Setting the transverse strain of Fe6CoNi2Pd (P4mm) through the strain along [100] under uniaxial stress

For Fe6CoNi2Pd (P4mm), I look for the strain along [100] under uniaxial stress at which the transverse strain comes to 1.19 %, within 0.20 %, using PBEsol in VASP 6.6.1. The available runs cover -3, -1.5, +1.5 and +3 %, with nothing in between.

My first run is at −1.5 %. It gives 0.61 %.

So far the value comes out too low. I choose −3 % next because a crystal that is stretched in one direction usually shrinks across it, and it gives 1.57 %.

Although 1.19 % falls between the results for the neighbouring settings −3 % and −1.5 %, neither of them comes within the tolerance, so the search ends without a match. Of the two, −3 % comes closest with 1.57 %, and interpolating linearly between them puts the target near −2.4 %.